Calculations with PET-MAD-S 1.6+D3(BJ) in UPET were run to find the share of S replaced by Te that brought the lattice parameter c of AlAgS2 (P3m1) to 6.8573 Å within 0.0040 Å. Runs were possible only at 0, 2.78, 5.56 and 12.5 %.

Run one was done at 2.78 % and gave 6.8237 Å. Too low. A further run at 0 % was made to establish the direction and returned 6.8000 Å. By linear estimate from the two latest runs, the target lay near 6.7 %. The next run used 5.56 % and gave 6.8552 Å. This was within the tolerance, and the search ended after three runs.